### Control of the volume per atom of Fe4CoNi2Pd (Amm2) through the biaxial strain in the (001) plane

We sought the biaxial strain in the (001) plane at which the volume per atom of Fe4CoNi2Pd (Amm2) reaches 12.403 Å³, within 0.030 Å³. The volume per atom was calculated with PET-OMat-S in UPET 0.3.1. Only 0, +1.5, +3 and +4.5 % are available as settings for the runs.

The run at 0 % gives 11.959 Å³. The current result is too low. Because stretching a crystal usually gives it more volume, the search moved to +3 %, which gave 12.390 Å³. The search ends at +3 %, which gives 12.390 Å³. This took two runs.